We seek the share of Ag replaced by Pt at which TaAg4 (I4/m) attains a Debye temperature of 280 K, within 3 K, using r2SCAN calculations in the unnamed plane-wave code. Calculations are, however, available only at 0, 25, 50, 75 and 100 %, so the answer must be drawn from these settings alone.

We begin at 25 %, which gives 260 K. The value falls short of the target. Since one run alone does not reveal the direction of change, a further calculation is performed at 0 %, yielding 226 K.

A straight line through the last two runs reaches the target at about 40 %. The nearest available setting is 50 %, which gives 280 K. This agrees with the target of 280 K to within the tolerance, and the search ends after three runs.